Target density within crystals of three elements

The task is to find, among 11 crystals of three elements, one whose density is 5.83 g/cm³ within 0.30 g/cm³. Calculations use r2SCAN in VASP, one crystal at a time.

The mean atomic mass of each candidate is already known:

| candidate | mean atomic mass (u) |
|---|---|
| CaMgSi (Pnma) | 30.8 |
| RbZn4As3 (P4/mmm) | 71.5 |
| FeNiB (Fmmm) | 41.8 |
| CaRuO3 (I4/mcm) | 37.8 |
| LiAuPd2 (Heusler) | 104.2 |
| Cs2HgO2 (I4/mmm) | 99.7 |
| BaRh2Bi2 (I4/mmm) | 152.2 |
| NiHO2 (Cmcm) | 22.9 |
| CaHfO3 (P6_3/mmc) | 53.3 |
| LiAuBr2 (R-3m) | 90.9 |
| ScInAu2 (Heusler) | 138.4 |

Earlier results show a pattern for crystals of three elements. Those with a higher mean atomic mass mostly also have a higher density, which guides the next pick.

BaRh2Bi2 is run first and yields 9.53 g/cm³.

Above the target. A lower mean atomic mass is tried with Cs2HgO2 (99.7 u), which gives 5.79 g/cm³.

The match to 5.83 g/cm³ identifies this crystal as the one sought. Two runs were made in all.